The aim is to find, among 12 crystals of two elements, one with a minimum direct gap of 1.14 eV to within 0.20 eV. I compute the minimum direct gap for one candidate at a time using HSE06 in the unnamed code. The geometries come from an earlier relaxation with r2SCAN, not from the method used for the properties.

The following table lists the mean atomic mass of all candidates, which is known beforehand.

\begin{tabular}{lr}
\hline
candidate & mean atomic mass (u) \\
\hline
InTe (I4/mcm) & 121.2 \\
Si3Ge11 (R3m) & 63.1 \\
HfS2 (Pca2\_1) & 80.9 \\
In3Ru (P4\_2/mnm) & 111.4 \\
SeO2 (P2\_12\_12\_1) & 37.0 \\
AlSb (zinc blende) & 74.4 \\
Sc2O3 (R-3) & 27.6 \\
Si3Ge11 (Cm) & 63.1 \\
CdF2 (fluorite) & 50.1 \\
Mg3P2 (Pn-3m) & 27.0 \\
SiO2 (P3\_221) & 20.0 \\
In2O3 (Ia-3) & 55.5 \\
\hline
\end{tabular}

I guide the selection by a trend seen in earlier results for crystals of two elements: a higher mean atomic mass mostly comes with a smaller minimum direct gap. HfS2 is calculated first and gives 2.34 eV. The result exceeds the target. I therefore choose In3Ru, whose mean atomic mass is higher at 111.4 u, and obtain 1.11 eV. I therefore take this crystal as the one I was looking for, since its result meets the target within the tolerance. In total I made two runs.